I ran PBE in the unnamed plane-wave code to find the share of Ru replaced by W at which ZrRuSi (P-62m) reaches a mean nearest-neighbour distance of 2.6052 Å. The tolerance was 0.0030 Å. Any run would have to use one of 0, 33.3, 66.7 and 100 %.

At 0 %, the first result is 2.5868 Å. Since the first run already used a setting at the end of the range, there was nowhere to go but back. Its value had been too low. I moved to 66.7 %. That run gives 2.6071 Å. That is within the tolerance, so the search stops here.